Screening crystals of space group Cmcm for a target volume per atom

Which of 10 crystals of space group Cmcm has a volume per atom of 12.06 Å³, within 0.40 Å³? To find out, we calculate the volume per atom of one candidate after another with PBE+U in VASP. The mean atomic mass of each candidate is already known and is listed in the following table.

```
candidate,mean atomic mass (u)
GdCo2SiC,63.0
GdFe6Ge6,71.4
EuNi5AsP2,64.7
KZrFeF7,31.9
GdAlPb,130.5
VAg3F8,43.9
LiV2AgF8,30.7
EuPt2Sn3,149.7
Eu2TmReC7,67.6
Ti2MnO5,28.8
```

Since earlier results for crystals of space group Cmcm show that a higher mean atomic mass mostly goes with a larger volume per atom, the mean atomic mass serves as a guide in this search. A first calculation, for EuPt2Sn3, yields 22.93 Å³. The result lies above the target. We therefore move to a lower mean atomic mass and calculate GdCo2SiC (63.0 u), which yields 13.33 Å³. Following a straight line through the last two results, the target should lie near a mean atomic mass of 51.5 u. The closest remaining candidate, VAg3F8 at 43.9 u, gives 15.98 Å³. The result for VAg3F8 moved away from the target, against the rule of thumb. The mean atomic mass is evidently not all that counts, and the search continues. Since the value is too high, the next candidate is Ti2MnO5, with a lower mean atomic mass of 28.8 u. Its result is 12.17 Å³. The search is complete after four runs, with this crystal as the result.